The task was to find the strain along [11-20] under uniaxial stress at which the transverse strain of GaInSeS (R3m) reached 0.60 %, within 0.07 %. This was answered with calculations using r2SCAN+D3(BJ) in VASP 6.6.1. Calculations were possible only at -3, -1.5, +1.5 and +3 %, so the search was restricted to these settings.

At −3 %, the first calculation gave 0.74 %.

The result was too high, and it is known that a crystal that is stretched in one direction usually shrinks across it. The search therefore moved to −1.5 %, which gave 0.40 %. We found no available setting that gave 0.60 % within the tolerance. The target fell between the results of the adjacent settings −3 % and −1.5 %, with −3 % the closer at 0.74 %. A linear estimate put the crossing near −2.4 %.